# Tuning the volume per atom of NdBrO (Cmme) by strain along [100] under uniaxial stress

The question is which strain along [100] under uniaxial stress brings the volume per atom of NdBrO (Cmme) to 19.745 Å³, within 0.009 Å³. Each run uses PBEsol in VASP 6.6.1. The search is limited to runs at -0.75, 0, +0.75 and +1.5 %.

The search starts at 0 % and gets 19.719 Å³. The value falls short of the target, and the right direction is not yet clear. At +0.75 %, the result is 19.662 Å³.

That step went the wrong way. Crossing to the other side, at -0.75 %, gives 19.765 Å³. Between the neighbouring settings -0.75 % and 0 % the result passes 19.745 Å³, yet neither result is within tolerance. Closest: -0.75 %, with 19.765 Å³. Interpolating linearly gives about -0.42 %.